The goal is to find the biaxial strain in the (001) plane at which the in-plane stress of ScAl3 (Cu3Au type) comes to 1.541 GPa, give or take 0.300 GPa. The tool for this is PBE, run in SIESTA 5.4.2. The calculations could be run only at -1.5, -0.75, +0.75 and +1.5 %.

A first run at −0.75 % returns −1.507 GPa.

A known effect guides the next step: more stretching needs more tensile stress. The value so far is too low. So the search moves to +1.5 %. That run gives 2.672 GPa.

A straight line through the last two runs reaches the target at about +0.89 %. The nearest available setting is +0.75 %, which gives 1.348 GPa.

This result is close enough to the target of 1.541 GPa. The search is over after three runs.